Runs with r2SCAN+rVV10 in the unnamed code search for the strain along [1-100] under uniaxial stress that brings the mean nearest-neighbour distance of SnSb2Te4 (R-3m) to 3.048 Å, within 0.001 Å. Runs are possible only at -1.5, -1, -0.5 and 0 %.

The first run, at 0 %, gives 3.055 Å.

So far the result is too high, and stretching a crystal usually moves its atoms apart. That points to -1 %, which gives 3.045 Å.

A straight line through the last two runs reaches the target near -0.70 %. The nearest available setting is -0.5 %, which gives 3.050 Å.

The search ends without a match. Between the neighbouring settings -1 % and -0.5 % the target of 3.048 Å is crossed, yet both results miss the tolerance. -0.5 % comes closest, at 3.050 Å. Linear interpolation puts the target near -0.70 %.

For reference, the runs in the order they were carried out:

| strain (%) | mean nearest-neighbour distance (Å) |
|---|---|
| 0 | 3.055 |
| -1 | 3.045 |
| -0.5 | 3.050 |